In this exercise, the pressure is varied until the band gap of CuI (zinc blende) lies within 0.020 eV of 1.356 eV. The band gap is calculated with PBE in VASP 6.6.1. You may choose from 0, 2, 4 and 8 GPa, and no other settings are possible.

The search begins at 2 GPa, which gives 1.246 eV. With the result below the target and only one run done, the direction is unclear. A run at 8 GPa gives 1.540 eV. A straight line through the last two runs reaches the target at about 4.2 GPa. The nearest available setting is 4 GPa, which gives 1.354 eV. Since this is within the tolerance, no further runs are needed. In total the search took three runs.